### Search for a specified ionisation energy in films with (0001) faces

This section identifies which of 11 films with (0001) faces reaches an ionisation energy of 6.9 eV to within 0.1 eV. Each candidate is calculated in turn with PBEsol in SIESTA. The following table lists the band gap of the candidates, taken from earlier calculations.

| candidate | crystal structure | film | band gap (eV) |
|---|---|---|---|
| GaInO3(0001) | R-3 | 9.4 Å | 1.932 |
| Ge15P2N18(0001) | – | 8 Å, P at the surface | 0.910 |
| In2O3(0001) | R-3c | 4.9 Å | 1.313 |
| Lu2O3(0001) | P-3m1 | 5.6 Å | 3.302 |
| Ge15As2N18(0001) | – | 8 Å, As at the surface | 0.848 |
| Si3N4(0001) | P6_3/m | 5.9 Å | 2.192 |
| Ge(0001) | P6_3/mmc | 13.4 Å, H-capped | 0.217 |
| Ga2O3(0001) | R-3c | 13.5 Å | 2.769 |
| CaMg2Bi2(0001) | P-3m1 | 15.2 Å | 0.558 |
| Ge3N4(0001) | P6_3/m | 7.7 Å | 0.806 |
| Li2AgP(0001) | P6_3/mmc | 3.8 Å | 0.179 |

The choice of candidates follows a trend from earlier results for films with (0001) faces: a larger band gap mostly comes with a higher ionisation energy.

Ge15As2N18(0001) is calculated first and gives an ionisation energy of 5.4 eV.

The value is too low. We therefore turn to GaInO3(0001), whose band gap is larger at 1.932 eV, and obtain 6.4 eV.

A straight line through the last two results puts the target at a band gap of about 2.474 eV. Of the remaining candidates, Si3N4(0001) comes nearest (2.192 eV), and it gives 6.2 eV.

The result for Si3N4(0001) moved away from the target, against the rule of thumb, so the band gap is not the only factor. The search continues. Since the result falls short of the target, the next candidate has a larger band gap. This is Ga2O3(0001) (2.769 eV), which gives 6.9 eV.

It is the crystal that was looked for, and the search ends here.